**Screening films that contain oxygen for a given electron affinity**

Which of the 10 films that contain oxygen has an electron affinity of 3.456 eV, to within 0.100 eV? Calculations with HSE06@PBE in GPAW answer this, taking one candidate at a time. Crystal structures were relaxed beforehand with r2SCAN.

The band gap of each candidate is known from earlier calculations and is listed below.

| candidate | crystal structure | film | band gap (eV) |
|---|---|---|---|
| La2O3(0001) | P-3m1 | 6.0 Å | 5.37 |
| MgZn2O3(010) | Imm2 | 14.5 Å | 3.37 |
| Al2Ga2GeO8(001) | C2/m | 22.9 Å | 3.37 |
| TaRhO4(110) | I4_1md | 9.5 Å | 2.18 |
| BiPO4(001) | Cmcm | 7.2 Å | 5.53 |
| Al2O3(11-20) | R3m | 9.1 Å | 5.16 |
| Ag4WO4(001) | I4/mmm | 7.3 Å | 0.71 |
| NaHO(010) | P2_1/m | 5.1 Å | 4.09 |
| MgHfIn2O6(11-20) | P-3m1 | 5.2 Å | 3.31 |
| MgZn2Cd3O6(10-10) | P31m | 15.2 Å | 2.09 |

For films that contain oxygen, earlier results indicate that the electron affinity is mostly smaller where the band gap is larger. The search uses this as a guide. Starting with NaHO(010), the calculated electron affinity is 1.550 eV. The result falls short of the target. The next candidate has a smaller band gap: MgZn2Cd3O6(10-10) (2.09 eV), giving 4.798 eV. A linear estimate gives about 2.92 eV for the band gap required. Among the candidates not yet calculated, MgHfIn2O6(11-20) is closest at 3.31 eV. Its result is 3.470 eV. This crystal is the one sought, and the search ends after three runs.